## Screening crystals that contain phosphorus by estimated Vickers hardness

Here the search runs over 10 crystals that contain phosphorus. The aim is an estimated Vickers hardness of 9.47 GPa, within 0.30 GPa, and each candidate is calculated separately with LDA in Quantum ESPRESSO 7.5. For each candidate, the mean nearest-neighbour distance is already known from previous calculations, and the table below gathers them.

| candidate | structure | mean nearest-neighbour distance (Å) |
|---|---|---|
| BP | zinc blende | 1.9456 |
| In3As2P | I-4m2 | 2.5714 |
| GaP | zinc blende | 2.3325 |
| GaB2P3 | P3m1 | 2.0044 |
| Al4P3N | P-43m | 2.1022 |
| Al2PN | P-4m2 | 2.0434 |
| Al3As2P | Imm2 | 2.3834 |
| AlGa2SbP2 | P3m1 | 2.3830 |
| AlP | zinc blende | 2.3523 |
| Al2AsP | I-42d | 2.3771 |

Earlier results for crystals that contain phosphorus show that those with a larger mean nearest-neighbour distance mostly have a lower estimated Vickers hardness. This guides the choice of the next candidate. The first candidate is Al2AsP, whose estimated Vickers hardness comes out as 6.69 GPa. The value falls short, so we pick AlP, whose mean nearest-neighbour distance is smaller at 2.3523 Å. It yields 7.17 GPa. To bring the value up, we move to a smaller mean nearest-neighbour distance and take GaP, at 2.3325 Å. The calculation gives 8.39 GPa. Since the value is too low, the next candidate is Al4P3N, with a smaller mean nearest-neighbour distance of 2.1022 Å. Its result is 8.69 GPa. Too low. Following the rule of thumb, we choose Al2PN, whose mean nearest-neighbour distance of 2.0434 Å is smaller, and find 9.48 GPa. Its result lies within the tolerance of the target, so this is the crystal sought, found after five runs.